The task in this exercise is to find the thickness of a film with (100) faces that brings the electron affinity of HfO2 (P4_2/nmc) to 2.084 eV, to within 0.020 eV, using r2SCAN as implemented in VASP. Structural relaxation was not part of these runs: it had been done before with PBE. Calculations are available only at the following settings: 3.6, 5.4, 7.2 and 9 Å.

A first calculation at 7.2 Å returns 1.886 eV. Because the result is too low and one run gives no direction, we add a run at 3.6 Å, which yields 2.077 eV. Here the result meets the target within the tolerance, and the search is complete after two runs.